A band gap to order: choosing from crystals that contain antimony

Using HSE06 in VASP 6.6.1, I searched 16 crystals that contain antimony for a band gap of 1.15 eV, within 0.06 eV, one calculation at a time. Before these calculations, I had relaxed the crystal structures with PBEsol.

The table gives the mean atomic mass of each candidate, which I knew beforehand:

| candidate | mean atomic mass (u) |
|---|---|
| In8Sb7As (Fmm2) | 115.36 |
| Sr2NbSbO6 (Pmm2) | 48.59 |
| Na3SbTe4 (I-43m) | 87.64 |
| In4Bi3Sb (I4mm) | 151.00 |
| Al3In3SbAs3P2 (P31m) | 69.49 |
| Sn2Sb2Te5 (C2/m) | 124.33 |
| B3SbAs2 (P3m1) | 50.67 |
| In8CdHgSb8Se2 (Cm) | 118.18 |
| GaIn4Sb5 (I-4) | 113.78 |
| AlGa3In2Sb3As3 (P1) | 87.99 |
| ScSbO4 (I4_1/amd) | 38.45 |
| GaInSb2 (P3m1) | 107.02 |
| Al4Ga2Sb3As2P (Pm) | 66.12 |
| LiSbTe2 (P-42_1m) | 95.97 |
| B3BiSbAs (P3m1) | 73.02 |
| Ga2InSbAs2 (I-4m2) | 87.64 |

Among crystals that contain antimony, earlier results suggest that a higher mean atomic mass mostly goes with a smaller band gap. That gave me a way to choose. The search opens with In8Sb7As, whose band gap turns out to be 0.37 eV. Since the value is too low, I chose AlGa3In2Sb3As3, with a mean atomic mass of 87.99 u, which is lower. The result is 0.47 eV. Falling short of the target, I turned to a crystal with a lower mean atomic mass, Al4Ga2Sb3As2P at 66.12 u. It gives 1.15 eV. With this, the search is over: this crystal is the one I was after.